We want to find the pressure at which HgTe (zinc blende) has a volume per atom of 27.2 Å³, within 0.5 Å³. The runs are done with r2SCAN in the unnamed code. Keep in mind that calculations are available only at 0, 15, 22.5 and 30 GPa, so the answer has to be one of these settings.

A first run at 0 GPa gives 35.5 Å³.
So far the result is too high. Recall that pressure lowers the volume per atom. Following that, we try 15 GPa next and obtain 28.6 Å³.
The last step went the right way but not far enough, so we go further, to 22.5 GPa. This gives 26.9 Å³.
This meets the target of 27.2 Å³ within the tolerance, so no further runs are needed.
Interpolated between the runs we made, the setting for exactly 27.2 Å³ is about 21.18 GPa.